To find the pressure that brings the lattice parameter a of La2TiRuO6 (Fm-3m) to 7.83 Å, within a tolerance of 0.01 Å, a sequence of PET-OMat-S calculations was run with UPET. It should be kept in mind that the available settings are limited to 0, 5, 10 and 15 GPa.

The search begins at 0 GPa, where the result is 7.92 Å.

The result so far was too high, and since pressure usually shortens the lattice parameters, the next run used 10 GPa, which gave 7.79 Å.

Drawing a straight line through the last two points suggests roughly 6.9 GPa, so the run is made at the nearest setting, 5 GPa, which yields 7.85 Å.

The search ended without a suitable setting. The target of 7.83 Å lies between the results for 5 GPa and 10 GPa, which are neighbours among the available settings, but neither falls within the tolerance. The closer of the two is 5 GPa, with 7.85 Å, and a straight line between the two results reaches the target at about 6.7 GPa.